### Screening crystals of four elements by mean nearest-neighbour distance

One of 13 crystals of four elements is to be found whose mean nearest-neighbour distance is 1.9789 Å, to within 0.0200 Å. PET-OMat-S calculations in UPET 0.3.1 treat one candidate at a time. The mean atomic mass of each candidate is already known:

```
candidate           mean atomic mass (u)
ZrHfSi2O8 (Pmmm)                   37.82
Ta2Nb3VN6 (P3m1)                   64.63
Hf2CrMoN4 (P4mm)                   70.12
MnFe2Ni8Pt (Pmm2)                  69.27
HfTiV2O8 (P2)                      38.02
LaAl2SbO6 (R3)                     41.06
BaSr2Sn3O6 (C2)                    63.72
Zn2BeTeS2 (Imm2)                   55.25
Fe5Co2Ni2Pt (P4mm)                 70.96
LaYAl2O6 (P4/mmm)                  37.78
Si4GeSnO12 (C2)                    27.54
TiTaMoC3 (P3m1)                    60.13
AlSbAsP (R3m)                      63.66
```

Guide: among crystals of four elements, earlier results link a higher mean atomic mass with a larger mean nearest-neighbour distance in most cases.

Fe5Co2Ni2Pt is calculated first and gives 2.4936 Å. To lower the result, the next crystal has a lower mean atomic mass: LaAl2SbO6, 41.06 u, giving 1.9837 Å. With this result the target 1.9789 Å is met, and this crystal is the answer.